At which strain along [100] under uniaxial stress does the mean nearest-neighbour distance of HfTi3O8 (C222) come to 1.9297 Å, within 0.0006 Å? I used LDA calculations in SIESTA 5.4.2 to find out. Only the settings 0, +0.75, +1.5 and +2.25 % are open to calculation here.

I started at +0.75 %, which gives 1.9258 Å. The current value is too low. From physics, stretching a crystal usually moves its atoms apart. The next setting is therefore +1.5 %, and there the value is 1.9286 Å. Since the step went the right way but stopped short, I continued to +2.25 %, which gives 1.9315 Å. The search ends here without a match. +1.5 % and +2.25 % are neighbours among the available settings, and 1.9297 Å lies between their results. Neither result is within the tolerance. Of the two, +1.5 % comes closest with 1.9286 Å. A linear interpolation places the target at about +1.78 %.